A search among crystals of space group I4/mmm that contain silicon for a chosen elastic constant C13

This section describes a search among 9 crystals of space group I4/mmm that contain silicon for an elastic constant C13 of 148.8 GPa, allowing 3.0 GPa. Candidates are calculated one at a time with PBEsol in VASP 6.6.1. For each candidate, the mean nearest-neighbour distance is already known from earlier calculations, and we list it below.

| candidate | mean nearest-neighbour distance (Å) |
|---|---|
| W2MoSi6 | 2.5901 |
| VSi2 | 2.5435 |
| NiIr2Si6 | 2.3989 |
| LaOs2Si2 | 2.5663 |
| NbNi2Si2 | 2.3377 |
| TaSi2 | 2.6673 |
| LuPd2Si2 | 2.4998 |
| NbSi2 | 2.6690 |
| Ni2Si | 2.2782 |

We know from earlier results that, within crystals of space group I4/mmm that contain silicon, a larger mean nearest-neighbour distance usually comes with a lower elastic constant C13, and we let this guide the choice.

Our first calculation is for NbSi2, and the result is 104.3 GPa. This is too low, so the next candidate should have a smaller mean nearest-neighbour distance. We take LuPd2Si2, with a mean nearest-neighbour distance of 2.4998 Å, and obtain 135.1 GPa. From a straight line through the two latest results, the target should be near a mean nearest-neighbour distance of 2.4245 Å. The nearest candidate left is NiIr2Si6, at 2.3989 Å, with a result of 173.7 GPa. The outcome of this search is negative. Judging from the values already obtained and from the rule that guided the choice of candidates, the crystal sought would have a mean nearest-neighbour distance somewhere between 2.3989 Å and 2.4998 Å. Among the candidates not yet tried, there is none in this range. The closest value we obtained was 135.1 GPa, for LuPd2Si2.